This search looks for the biaxial strain in the (010) plane that brings the mean nearest-neighbour distance of SiGe (Pmma) to 2.3938 Å, with a tolerance of 0.0020 Å, using PBEsol calculations run in VASP. The available settings for this search are 0, +1, +2 and +3 %, so the answer has to be taken from these alone.

The first run, at 0 %, gives 2.3826 Å.

Because stretching a crystal usually moves its atoms apart, a result that is too low tells us which side of the range to try next. We therefore choose +2 % and obtain 2.4077 Å.

A straight line through the last two runs reaches the target at about +0.9 %. The nearest available setting is +1 %, which gives 2.3951 Å.

This is within the tolerance of the target, so the search ends here.